Goal: among 12 crystals that contain oxygen, one with a band gap of 3.0 eV, within 0.2 eV. I run r2SCAN+D3(BJ) in GPAW on the candidates one after the other. Geometries: relaxed earlier with PBE, then kept fixed for these calculations. Candidates with their mean atomic mass, known in advance:

| candidate | structure | mean atomic mass (u) |
|---|---|---|
| Al3GaO6 | R3 | 24.67 |
| ZnGeO3 | R-3 | 37.20 |
| Si2GeO6 | C2 | 24.98 |
| SiO2 | R32 | 20.03 |
| ZnCdO2 | Pmc2_1 | 52.45 |
| MgAl2O4 | spinel | 20.32 |
| SiTeO4 | Cmmm | 36.61 |
| CdSeO4 | Cmcm | 42.56 |
| InCuO2 | P6_3/mmc | 52.59 |
| MgZnO2 | R-3m | 30.42 |
| CO2 | R32 | 14.67 |
| NaInO | half-Heusler | 51.27 |

From what I have seen before for crystals that contain oxygen, the band gap tends to fall as the mean atomic mass rises. I pick candidates on that basis. Candidate 1 is Si2GeO6. Result: 5.3 eV. Too high. I moved to ZnGeO3, whose mean atomic mass is higher (37.20 u), and got 2.7 eV. By a straight line through the last two points, the target lies at a mean atomic mass of about 35.79 u. Of the candidates left, SiTeO4 is closest with 36.61 u. It gives 0.5 eV. SiTeO4 went the wrong way, contrary to the rule of thumb. Clearly the mean atomic mass is not the only factor. To bring the value up I chose MgZnO2, whose mean atomic mass of 30.42 u is lower. Its result is 3.1 eV. This is within tolerance, so the search ends here after four runs.